Search over biaxial strain in the (0001) plane for Al2SbAs (R3m). Goal: band gap = 0.347 eV within 0.007 eV. Runs: PBE, the unnamed code. Runs are available only at -1.6, -0.8, 0, +0.8 and +1.6 %.

At -0.8 %: 0.422 eV. Value too high. Probe at -1.6 % to find the direction: 0.453 eV. A line through the last two results gives about +1.14 %. Nearest setting is +0.8 %, result 0.347 eV. This is within the tolerance around the target of 0.347 eV, so the search ends here after three runs.